I looked for the pressure at which the lattice parameter a of TaVO5 (Cmcm) hits 6.8965 Å (tolerance 0.0080 Å), using PBEsol in VASP. Runs are only available at 0, 2, 4 and 6 GPa.

At 0 GPa the result is 7.0078 Å.

Since pressure usually shortens the lattice parameters and the value so far is too high, 4 GPa is the next setting to try. It gives 6.8915 Å. That is close enough, so the search stops after two runs.